At which biaxial strain in its plane does the minimum direct gap of WMoTeS3 (single layer) reach 1.51 eV, within 0.01 eV? Calculations with r2SCAN in VASP answer this. Only the settings 0, +0.8, +1.6 and +3.2 % are available for a run, and the search stays within them.

At +0.8 %, the first calculation yields 1.47 eV. Too low, and with only one run we cannot yet choose a direction. At 0 %, the second run yields 1.53 eV. The search ends without a setting that fits. The results for the neighbours 0 % and +0.8 % enclose the target of 1.51 eV, but each misses it by more than the tolerance. The best available choice is 0 %, which gives 1.53 eV, while a straight line between the two points reaches 1.51 eV at about +0.27 %.